This section describes a search for the thickness of a film with (11-20) faces that brings the mean nearest-neighbour distance of TaNbC2 (P-6m2) to 2.0537 Å, with a tolerance of 0.0020 Å. All runs use r2SCAN in the unnamed code. Calculations can be performed only at 3.7, 5.5, 7.3 and 9.2 Å.

The initial setting is 9.2 Å, for which the calculation gives 2.0907 Å. Because the first run was placed at the end of the available range and its value was too high, the search is restricted to the settings on one side. The next run uses 5.5 Å, and 2.0775 Å is obtained.

The direction of the last step was correct, but its size was too small. A further step to 3.7 Å gives 2.0533 Å. This is within the tolerance around the target of 2.0537 Å, and the search is ended after three runs.